## Finding the pressure that gives LaC2 (I4/mmm) a chosen mean nearest-neighbour distance

What pressure gives LaC2 (I4/mmm) a mean nearest-neighbour distance of 1.7191 Å, within 0.0009 Å? r2SCAN+D4 calculations in VASP provide the answer. Calculations are available only at 0, 2, 4, 6 and 8 GPa.

The search starts at 0 GPa, which gives 1.7375 Å. So far the result is too high, and pressure usually brings the atoms closer together. The search therefore continues with 4 GPa, giving 1.7278 Å. A linear estimate from the last two runs puts the target near 7.6 GPa. The closest available setting is 8 GPa, which gives 1.7190 Å. That is close enough to 1.7191 Å. The search needed three runs in all.